The question here is at which biaxial strain in the (100) plane the volume per atom of TiIr2WO8 (Cmm2) reaches 11.08 Å³, within 0.02 Å³. Calculations with r2SCAN in VASP are used to answer it. Calculations can be run only at the following settings: -1, -0.5, 0, +0.5 and +1 %.

The first run, at 0 %, gives 10.98 Å³. With the result too low, the choice of the next setting follows from the fact that stretching a crystal usually gives it more volume. Running +1 % gives 11.15 Å³. From the last two runs, a linear estimate places the target near +0.59 %. The run at +0.5 %, the nearest available setting, gives 11.07 Å³. That result is close enough to 11.08 Å³, and the search stops.

For reference, all runs are collected in the following table in the order they were made.

```
strain (%)	volume per atom (Å³)
0	10.98
1	11.15
0.5	11.07
```